The candidates are 12 crystals of space group P6_3/mmc, and the target is a density of 12.581 g/cm³, within 0.400 g/cm³. Calculations with SevenNet-l3i5 in SevenNet treat them one at a time.

For all candidates, the mean atomic mass is available beforehand:

```
candidate,mean atomic mass (u)
Pd2Si,80
BaZrO3,55
AlCuS2,39
LiTlCo2,82
SrRuO3,47
MgNi2Si,42
ReB2,69
ZnPb3,172
LiBC,10
NaLiS2,24
GaN,42
PdPtSi,110
```

Earlier results for crystals of space group P6_3/mmc show that those with a higher mean atomic mass mostly have a higher density, and this guides the choice of candidates. First, LiBC is calculated, giving a density of 2.149 g/cm³. This is too low, so a crystal with a higher mean atomic mass is next: PdPtSi, with 110 u. It gives 12.480 g/cm³. This crystal is the one sought, which ends the search after two runs.